The aim is to find the biaxial strain in the (001) plane at which ScAlN2 (P4/mmm) has a strain normal to the plane of 1.7 %, within 0.2 %. The runs were made with SCAN in VASP. For this question the available settings are -2.4, -1.2, +1.2 and +2.4 %. No other values can be computed.

At -1.2 %, the first run yields 0.9 %. Here the value is too low, and a crystal that is stretched in a plane usually gets thinner across it. This points to -2.4 % as the next setting, which yields 1.7 %. This is within the tolerance of the target, so the search ends after two runs.